Among 12 crystals that contain zinc, which has a band gap of 1.996 eV, within 0.080 eV? To find out, we calculated the band gap of one candidate at a time with PBE in FLEUR. All structures were taken from an earlier relaxation with PBEsol. The following table gives the known mean atomic mass of each candidate.

```json
[
  {"candidate": "CaZnO2 (I4_1/amd)", "mean atomic mass (u)": 34},
  {"candidate": "MgZnCdS3 (P3m1)", "mean atomic mass (u)": 50},
  {"candidate": "ZnBe2CdO4 (Pm)", "mean atomic mass (u)": 32},
  {"candidate": "Zn2Sn2C3 (R3m)", "mean atomic mass (u)": 58},
  {"candidate": "Mg2ZnCdO4 (C2/m)", "mean atomic mass (u)": 36},
  {"candidate": "MgZnPI (P3m1)", "mean atomic mass (u)": 62},
  {"candidate": "ZnAgPt2 (P4/mmm)", "mean atomic mass (u)": 141},
  {"candidate": "ZnAg2SnS4 (I-42m)", "mean atomic mass (u)": 66},
  {"candidate": "Zn3Ni10Si3 (Amm2)", "mean atomic mass (u)": 54},
  {"candidate": "MnZn (CsCl type)", "mean atomic mass (u)": 60},
  {"candidate": "MgZn2CdS4 (P3m1)", "mean atomic mass (u)": 49},
  {"candidate": "Zn2HgSn (F-43m)", "mean atomic mass (u)": 113}
]
```

The choice is guided by earlier results for crystals that contain zinc: those with a higher mean atomic mass mostly have a smaller band gap.

A first calculation for MgZnCdS3 gives 1.821 eV.

This is too low, so the next candidate should have a lower mean atomic mass. We chose Mg2ZnCdO4, with a mean atomic mass of 36 u, which gives 1.947 eV.

That matches the target of 1.996 eV, so this is the crystal sought, found after two runs.